This page records a search for the biaxial strain in the (10-10) plane that brings the density of MgCdS2 (R3m) to 3.438 g/cm³ (tolerance 0.010 g/cm³), using PBEsol as implemented in VASP 6.6.1. Runs can be carried out at -3, -1.5, 0, +1.5 and +3 % and at no other settings.

The first run, at 0 %, gives 3.527 g/cm³.

The result up to this point is too high. Given that stretching a crystal usually lowers its density, the setting +1.5 % is taken next, and it gives 3.481 g/cm³.

The last two runs, joined by a straight line, point to approximately +2.9 %. At +3 %, the closest available setting, the value is 3.437 g/cm³.

This result is close enough to the target, within the stated tolerance, and the search ends at this point.